One at a time, candidates from 11 crystals of space group Cm are calculated with PBE in VASP until one shows a minimum direct gap of 1.659 eV, within 0.060 eV. The table below lists the mean nearest-neighbour distance of each candidate, taken from calculations made earlier.

| candidate | mean nearest-neighbour distance (Å) |
|---|---|
| Hf2Pt2SeS7 | 2.44 |
| MgCdSeS | 2.53 |
| AlGa4P5 | 2.38 |
| AlGa2N3 | 1.93 |
| Zn2Cd3TeSe4 | 2.58 |
| ZnCdPb4O6 | 2.19 |
| SnPb2SeS2 | 2.88 |
| Ga7InAs3P5 | 2.41 |
| Zn6Te5S | 2.57 |
| GaIn2P3 | 2.47 |
| MgCd5O6 | 2.15 |

Among crystals of space group Cm, a larger mean nearest-neighbour distance has mostly gone together with a smaller minimum direct gap in earlier results, and the choice of candidates follows this trend.

The calculation for the first candidate, Zn2Cd3TeSe4, yields 0.579 eV.

To raise the value, a crystal with a smaller mean nearest-neighbour distance is needed. ZnCdPb4O6, with 2.19 Å, gives 1.715 eV.

The value matches 1.659 eV within the tolerance, so this is the crystal sought.